Finding a crystal with a set change in volume per atom among point defects in crystals that contain selenium

This search covers 9 point defects in crystals that contain selenium and looks for a change in volume per atom of 0.21 % within 0.04 %, using SevenNet-0 as implemented in SevenNet 0.13.0 for one candidate after another. Earlier calculations give the distance to the site's neighbours for each candidate, as listed below.

```
candidate   crystal structure                      defect  mean distance to neighbours (Å)
SnPb4TeSe4                R3m                    8.33% Br                             3.30
Na3PSe4               P-42_1c  Ge-doped, cell of 32 atoms                             2.39
Cd3TeSe2                 P3m1  Sb-doped, cell of 24 atoms                             2.76
Mg3Se2S                 P-3m1                    16.7% Al                             2.62
Al4SeC2S                  I-4  Sb-doped, cell of 64 atoms                             2.65
Pb4SeS3                I4/mmm  As-doped, cell of 32 atoms                             3.00
HfGeSe                 P4/nmm  Br-doped, cell of 48 atoms                             2.94
Cu2ZnSnSe4                I-4  Zr-doped, cell of 40 atoms                             2.58
CdPb2SeS2                P3m1  In-doped, cell of 24 atoms                             2.81
```

For point defects in crystals that contain selenium, earlier results show a change in volume per atom that is mostly larger where the distance to the site's neighbours is larger. We let this guide which candidate to try.

For Br-doped HfGeSe, the first candidate, the change in volume per atom is 0.56 %. That is too high, so next we take a crystal with a smaller distance to the site's neighbours: In-doped CdPb2SeS2, whose distance to the site's neighbours is 2.81 Å. It gives 0.43 %. Fitting a straight line to the last two results gives an estimated distance to the site's neighbours of 2.59 Å. Zr-doped Cu2ZnSnSe4, at 2.58 Å, is the best match left. It yields −0.09 %. From the two latest results, a straight line gives a distance to the site's neighbours of roughly 2.71 Å. Among those left, Sb-doped Cd3TeSe2 is nearest with 2.76 Å, and its result is 0.25 %. This is close enough to the target of 0.21 %, and the search ends with this crystal after four runs.